The target is a lattice parameter c of 5.7012 Å for Sc2C (CdI2 type). A deviation of up to 0.0030 Å is acceptable. We change the share of C replaced by Ge and calculate with HSE06 in the unnamed code. Keep in mind that only a few settings are available. They are 0, 5.56, 11.11 and 25 %.

Our starting point is 5.56 %. There the calculation gives 5.6649 Å. The value falls short of the target. To learn which way to go, we need another point. At 11.11 % we obtain 5.6916 Å. We are getting closer. To reach the target, we go further, to 25 %. This yields 5.7030 Å. This is within the tolerance. So the search stops here.